Screening crystals of four elements by volume per atom

Which of 11 crystals of four elements has a volume per atom of 27.405 Å³, within 0.700 Å³? We calculate the volume per atom one candidate at a time with PBE in the unnamed code. The following table gives the known mean atomic mass for each candidate.

| candidate | mean atomic mass (u) |
|---|---|
| Al2Ga2CoAu (R-3m) | 74.89 |
| Mn2Bi2Se2O3 (I4/mmm) | 81.53 |
| NaMn2HO5 (Cm) | 23.76 |
| Zr2TiNiSi4 (Pm) | 50.17 |
| Pd3PtSi2Ge2 (Amm2) | 89.47 |
| ZrHf3P3C (Amm2) | 91.45 |
| LiNbH3O (P-1) | 19.81 |
| SiGe4SnPb2 (Amm2) | 106.46 |
| ZnCrAlS4 (Imma) | 38.94 |
| NiPt7Si7Ge (Pm) | 105.84 |
| NbMo3C2N2 (P3m1) | 54.10 |

The search relies on earlier results for crystals of four elements, in which a higher mean atomic mass mostly comes with a larger volume per atom.

For NbMo3C2N2, the first candidate, we get 10.509 Å³. The result is too low, so we move to a crystal with a higher mean atomic mass: SiGe4SnPb2, with 106.46 u. It gives 29.413 Å³. The linear estimate through the last two points is a mean atomic mass of 100.90 u. The nearest candidate still open is NiPt7Si7Ge, with 105.84 u. The result is 15.196 Å³. With three runs complete, we find no crystal that meets the goal of 27.405 Å³. The data and the guiding rule call for a mean atomic mass from 105.84 u to 106.46 u, and no untried candidate lies in that window. The closest we get is 29.413 Å³, for SiGe4SnPb2.